### Selection by density within a set of crystals that contain lanthanum

To determine which of 12 crystals that contain lanthanum has a density of 6.21 g/cm³ (tolerance 0.07 g/cm³), successive MACE-MPA-0 calculations were performed in MACE, one candidate at a time. The mean atomic mass, which is already known for every candidate, is listed below.

| candidate | mean atomic mass (u) |
|---|---|
| LaAl2FeO6 (R32) | 34.47 |
| KLaTiO4 (P4/nmm) | 41.41 |
| LaY3O6 (R32) | 50.16 |
| LaSb2 (Cmce) | 127.48 |
| LaSbO4 (Pbcn) | 54.11 |
| La2Ag3Pt3 (Amm2) | 148.33 |
| LaGaGe (I-4m2) | 93.75 |
| LaIn2BiO6 (P-3m1) | 67.35 |
| La3TaO7 (Cmcm) | 64.52 |
| BaCaLaAsO6 (F-43m) | 48.72 |
| LaCu2Si2 (I4/mmm) | 64.43 |
| NaLaSn2O6 (Pmm2) | 49.53 |

Among crystals that contain lanthanum, earlier results show that a higher mean atomic mass generally goes with a higher density. This trend guided the choice of candidates.

1. For the first candidate, La3TaO7, the calculation gave 7.03 g/cm³.
2. The result lies above the target. The next candidate, BaCaLaAsO6, has a lower mean atomic mass (48.72 u) and gave 5.48 g/cm³.
3. Fitting a straight line to the last two results suggests a mean atomic mass of roughly 56.16 u. LaSbO4, at 54.11 u, is the closest of the candidates left and gave 5.84 g/cm³.
4. Since the value was too low, LaCu2Si2 was calculated next, its mean atomic mass of 64.43 u being higher. The result was 6.20 g/cm³.

As the value lies within the tolerance, this is the crystal sought, found after four runs.